**Searching crystals of four elements for a chosen Debye temperature**

Among 10 crystals of four elements, we look for one with a Debye temperature of 365 K, within 10 K. We calculate candidates one by one with SevenNet-l3i5 in SevenNet. Earlier calculations give the mean nearest-neighbour distance of each candidate:

| candidate | structure | mean nearest-neighbour distance (Å) |
|---|---|---|
| BaSrCuP2 | Cmc2_1 | 2.653 |
| Mg3Si2GeP6 | C2 | 2.339 |
| Ba2TiSnO6 | Fm-3m | 2.195 |
| NbCu3SeS3 | R3m | 2.353 |
| HfTaNbC3 | I4mm | 2.245 |
| LaScNb2O8 | C2 | 1.977 |
| Cs2HgPbF6 | P4/mmm | 2.542 |
| Sr2Li2AlSn | P6_3mc | 3.115 |
| CoNiPt2Ge4 | Pm | 2.398 |
| TiSnPb2O6 | P4mm | 2.073 |

The choice follows a trend seen in earlier results for crystals of four elements. Those with a larger mean nearest-neighbour distance mostly have a lower Debye temperature.

We start with CoNiPt2Ge4, whose Debye temperature comes out at 243 K. We need a higher value, so we choose TiSnPb2O6, with a smaller mean nearest-neighbour distance of 2.073 Å. Its result is 334 K. The value is too low. Next comes LaScNb2O8, whose mean nearest-neighbour distance of 1.977 Å is smaller, and it gives 364 K. This is the crystal we are looking for, so the search stops here.